Selecting from films that contain arsenic by ionisation energy

Goal: an ionisation energy of 5.643 eV (tolerance 0.020 eV) among 9 films that contain arsenic. Method: PBE in CP2K 2026.2, one candidate per run.

I start from the band gap of the candidates, which earlier calculations have already determined. The values are listed below.

```
candidate	crystal structure	film	band gap (eV)
Ga2InAs2P(11-20)	P3m1	8.2 Å	1.17
Ge6As2N4O3(110)	–	9 Å, As at the surface	0.35
AlB2AsP2(11-20)	P3m1	3.5 Å	1.46
GaAuAsP(11-20)	R3m	5.8 Å	0.28
Al5As4P(11-20)	R3m	4.0 Å	2.04
Ga5In3As2N10(11-20)	–	8 Å, As at the surface	1.20
Cd2AsCl(11-20)	P3m1	6.7 Å	1.04
AlIn2As3(11-20)	P3m1	6.4 Å	0.54
Ga2AsN(11-20)	P3m1	5.4 Å	0.51
```

I guide the choice by a trend seen in earlier results for films that contain arsenic: those with a larger band gap mostly have a higher ionisation energy.

My first calculation was for Ge6As2N4O3(110). It gave 5.255 eV. Since the value falls short of the target, I took Ga2InAs2P(11-20), whose band gap is larger at 1.17 eV. The result was 4.958 eV. Contrary to the rule of thumb, Ga2InAs2P(11-20) lies further from the target. The band gap is evidently not all that counts, and I went on with further candidates. To bring the value up, I picked AlB2AsP2(11-20), with a larger band gap (1.46 eV), and got 5.655 eV. With this result inside the tolerance, I have found the crystal, after three runs.